Using VASP and PBEsol, we sought the shear strain between [100] and [001] at which the minimum direct gap of AlGaIn2N4 (I-4) comes to 0.87 eV, with a tolerance of 0.01 eV. The possible settings are 0, +1.5, +3 and +4.5 %, and no others.

At 0 %, the starting value is 0.95 eV. With the first run at an extreme setting and its value too high, the search can only continue to one side. +1.5 % gives 0.92 eV. A straight line through the last two runs reaches the target near +4.0 %. The nearest available setting, +4.5 %, gives 0.81 eV. A linear estimate from the last two runs puts the target at about +2.9 %, so we run the closest setting, +3 %, and get 0.87 eV. That is within tolerance, so no further run is needed. The search took four runs.